Matching a target basal-plane Drude plasma energy within a set of elemental crystals

Here the search is over 9 elemental crystals for a basal-plane Drude plasma energy of 3.376 eV, allowing 0.200 eV. The calculations are done one at a time with AM05 in VASP.

The volume per atom values below come from earlier calculations, one for each candidate.

| candidate | volume per atom (Å³) |
|---|---|
| Ru (hcp) | 13.229 |
| Mg (hcp) | 22.565 |
| Tc (hcp) | 13.893 |
| Zr (hcp) | 22.507 |
| Be (hcp) | 7.891 |
| Os (hcp) | 13.791 |
| Sr (hcp) | 53.840 |
| Ti (hcp) | 16.740 |
| Hf (hcp) | 21.558 |

Earlier results for elemental crystals suggest that a larger volume per atom usually goes with a lower basal-plane Drude plasma energy, and we use that to guide the choice.

Starting with Os, the calculated basal-plane Drude plasma energy is 8.091 eV.

The value is above the target. A crystal with a larger volume per atom is needed, so I took Sr (volume per atom of 53.840 Å³), and it gives 2.188 eV.

That falls short, so the next candidate is Mg, with a smaller volume per atom of 22.565 Å³. Its result is 7.450 eV.

To sum up the three runs: the results and the search rule point to a volume per atom somewhere between 22.565 Å³ and 53.840 Å³ for the crystal we want. Looking through the candidates not yet tried, none has a volume per atom in that interval. The best result so far remains 2.188 eV, for Sr.